The aim here is a mean nearest-neighbour distance of 2.48 Å for Sr2H2BrCl (P4mm), accurate to 0.01 Å, and the setting to vary is the pressure. All runs use PBEsol in Quantum ESPRESSO. It is worth stating the constraint explicitly: the only settings available for runs are 0, 4, 8, 12 and 16 GPa.

At 0 GPa, the starting point, the result is 2.67 Å. The value so far is too high. Since pressure usually brings the atoms closer together, the next setting should lie on the side this indicates, and so we take 4 GPa, which gives 2.61 Å. If we draw a straight line through the last two points, it meets the target near 12.7 GPa. We take 12 GPa, the closest setting we have, and obtain 2.52 Å. A straight line through the last two runs reaches the target at about 15.6 GPa. The nearest available setting is 16 GPa, and it gives 2.48 Å. This is within the tolerance, and the search is complete after four runs.